A crystal with a chosen density among crystals that contain silicon

For 9 crystals that contain silicon I look for a density of 3.21 g/cm³, allowing 0.20 g/cm³. The density is calculated in UPET with PET-OMAD-S, one candidate after another. For every candidate I already have the mean atomic mass, as the following table shows.

```
candidate	structure	mean atomic mass (u)
SiGe9	Cm	68
TiSi2	P6_222	35
TaSi	I-4m2	105
Pd2SiGe	Pmn2_1	78
Si13Ge	Cm	31
HfTi3Si6Ge2	P2	53
BaAlSi	P-6m2	64
Si4SnC	Imm2	41
NaSi2N3	Cmc2_1	20
```

I choose candidates with the help of earlier results for crystals that contain silicon: in these, the mean atomic mass and the density mostly rise together, so a higher mean atomic mass points to a higher density. For Pd2SiGe, the first candidate, the result is 8.59 g/cm³. Too high. I therefore pick NaSi2N3, whose mean atomic mass is lower at 20 u, and obtain 3.15 g/cm³. This is the crystal I was looking for.